This search aimed to find the biaxial strain in the (0001) plane that brings the density of Zn3Te2Se (P3m1) to 5.695 g/cm³, within 0.020 g/cm³. All runs used r2SCAN in VASP. The possible settings were -2, -1, 0, +1 and +2 %, and runs were restricted to these.

The first run, at 0 %, gave 5.518 g/cm³. Because stretching a crystal usually lowers its density and the last result was too low, the next setting followed directly: −1 %. Its run gave 5.600 g/cm³. Drawing a straight line through the last two results put the target near −2.2 %. The closest setting we could use was −2 %. It gave 5.683 g/cm³. The run at −2 % gave 5.683 g/cm³, which met the target of 5.695 g/cm³. The search took three runs.